Biaxial strain in the (100) plane as a means of setting the band gap of Na2BrF (Pmmn)

The aim is to find the biaxial strain in the (100) plane at which Na2BrF (Pmmn) has a band gap of 3.43 eV, to within 0.01 eV. Calculations were carried out with PBE in GPAW. Runs can be carried out at -2.4, -1.6, -0.8 and 0 % and at no other settings.

The search begins at 0 %, where the result is 3.26 eV. With the first run at the outermost setting and its value too low, only settings on the opposite side are left to consider. The next run, at -0.8 %, gives 3.35 eV. From a linear estimate based on the last two runs, about -1.51 % is expected to give the target. The calculation is therefore run at -1.6 % and returns 3.44 eV. This value meets the target within the tolerance, and the search is therefore complete.